**Tuning the lattice parameter a of SiGeO4 (P-3m1) by pressure**

Using MACE with MACE-MPA-0+D3(BJ), I looked for the pressure at which the lattice parameter a of SiGeO4 (P-3m1) came to 5.40 Å, allowing a deviation of 0.01 Å. Only the settings 0, 2, 4 and 6 GPa were available for runs, so I could not check anything in between.

My first run was at 6 GPa. It gave 5.34 Å. Since pressure usually shortens the lattice parameters and the current value was too low, the next run went to 4 GPa. That run gave 5.36 Å.

A linear estimate from the previous two points gave about 0.0 GPa. I ran the nearest available setting, 0 GPa, which gave 5.42 Å. Drawing a straight line through the last two results put the target at roughly 1.3 GPa, so I ran the closest available setting, 2 GPa. It gave 5.39 Å. With that run inside the tolerance, the search was complete after four runs.